The target is an in-plane stress of 1.69 GPa for InAgO2 (R-3m), with a tolerance of 0.20 GPa. The setting varied is biaxial strain in the (0001) plane, and each point is calculated with PBEsol in SIESTA. No settings other than -1, -0.5, +0.5 and +1 % can be run.

At -1 %, the first calculation yields -1.90 GPa.

The value so far is too low. Since more stretching needs more tensile stress, the next run uses +0.5 %, which gives 0.93 GPa.

A straight line through the last two results puts the target near +0.90 %. We run the nearest available setting, +1 %, and get 1.80 GPa.

This meets the target within the tolerance, which ends the search.